## Identifying a crystal with the required elastic constant C12 from among crystals that contain carbon

Which of 9 crystals that contain carbon has an elastic constant C12 of 137.8 GPa, within 3.0 GPa? Candidates are calculated one by one, using PET-OMat-S in UPET.

The table below lists the formation energy of every candidate, as obtained in earlier calculations.

| candidate | structure | formation energy (eV/atom) |
|---|---|---|
| Ti3CdC | Pm-3m | −0.48 |
| Ta2W4CN5 | P3m1 | −0.42 |
| CsY2AsC | P4mm | −0.38 |
| Ti3CN | R-3 | −1.12 |
| Sc5C3N | P6_3mc | −0.68 |
| TaSi5C6 | P31m | −0.08 |
| Si2SnC5 | P3m1 | 0.81 |
| Hf2TiCN2 | P-3m1 | −1.53 |
| Si7SnC8 | P3m1 | −0.05 |

Earlier results for crystals that contain carbon show that those with a higher formation energy mostly have a lower elastic constant C12. This guides the choice of candidates.

We began with TaSi5C6, which gives 108.9 GPa. This is below the target, so a crystal with a lower formation energy was chosen next: CsY2AsC, whose formation energy is −0.38 eV/atom. It gives 37.0 GPa. Contrary to the rule of thumb, CsY2AsC took the value further from the target, which shows that more than the formation energy is involved. Next comes Ti3CN, chosen for its lower formation energy of −1.12 eV/atom because the last result was too low, and it yields 132.6 GPa. The value falls short of the target. We therefore moved to Hf2TiCN2, whose formation energy is lower at −1.53 eV/atom, and obtained 137.1 GPa. This crystal meets the requirement, and no further candidates need checking.